For FeCo (Imma), the question is which thickness of a film with (001) faces gives a mean nearest-neighbour distance of 2.4325 Å, to within 0.0020 Å. It is answered with MACE-MPA-0 calculations in MACE 0.3.16. The available settings are limited to 4, 8.1, 12.1 and 16.1 Å.

A first run at 4 Å yields 2.3863 Å.

The search began at one end of the range, where the value came out too low. Moving to the only side left, 8.1 Å gives 2.4334 Å. The result is close enough to the target, and no further runs are needed.